The question addressed is which biaxial strain in the (0001) plane gives Li16Nb2N8O (R-3) a strain normal to the plane of −1.3 % to within 0.1 %. The answer comes from a series of PBE calculations in VASP. Runs are possible only at the following settings: -1.6, -0.8, +0.8 and +1.6 %.

Starting at −0.8 %, the workflow obtains 0.7 %. It is known that a crystal that is stretched in a plane usually gets thinner across it. With the value so far too high, the workflow continues on the side this indicates and calculates +1.6 %, which yields −1.2 %. Since the result falls inside the tolerance, the search is complete after two runs.